Here is a search problem. For In2Ag (I4/mcm), at which pressure does the lattice parameter c come to 5.60 Å within 0.01 Å? The runs use PBEsol in VASP. The available settings are limited to 0, 1, 2 and 4 GPa.

As a starting point we take 0 GPa, which gives 5.67 Å.
The value so far is too high. Since pressure usually shortens the lattice parameters, the next setting should be 1 GPa. It gives 5.63 Å.
From the last two results, a straight line suggests about 1.8 GPa. So we try 2 GPa, the nearest available setting. The result is 5.60 Å.
That is within the tolerance of the target, so no further runs are needed.